This search looked for the strain along [001] under uniaxial stress that gave SiGeO4 (P2_1/c) a minimum direct gap of 2.89 eV, within 0.01 eV. The minimum direct gap was calculated with PBEsol, using VASP. The only settings at which runs could be carried out were 0, +0.75, +1.5 and +2.25 %.

A first run was made at 0 %. It gave 2.98 eV. The value from the first run was too high, and that run had been made at one end of the range of settings. This left only settings on one side, and of these +1.5 % was run next, giving 2.92 eV. A linear estimate from the last two runs put the target at about +2.25 %. The closest setting available was +2.25 %, and the run there gave 2.89 eV. Since this lay within the tolerance, no further runs were needed, and three runs had been made in total.